The task is to find a crystal among 8 crystals with the rock-salt structure whose maximum zone-centre phonon frequency without LO shift is 204.1 cm⁻¹. A deviation of 20.0 cm⁻¹ is allowed. We calculate one candidate after another with PBEsol in VASP. We start from known values. The table shows the bulk modulus of each candidate, taken from earlier calculations.

```
candidate	bulk modulus (GPa)
GdS	94
SrTe	36
NiH	224
SiGe	92
TlI	18
RbCl	17
TiC	267
KBr	16
```

Among crystals with the rock-salt structure, a higher bulk modulus mostly goes with a higher maximum zone-centre phonon frequency without LO shift. This is known from earlier results. It guides the choice of candidates.

The first candidate is SrTe. Its maximum zone-centre phonon frequency without LO shift comes out as 119.6 cm⁻¹. The last result is too low. We therefore try SiGe, whose bulk modulus of 92 GPa is higher. This gives 208.5 cm⁻¹. The tolerance is met. We have found the crystal we were looking for.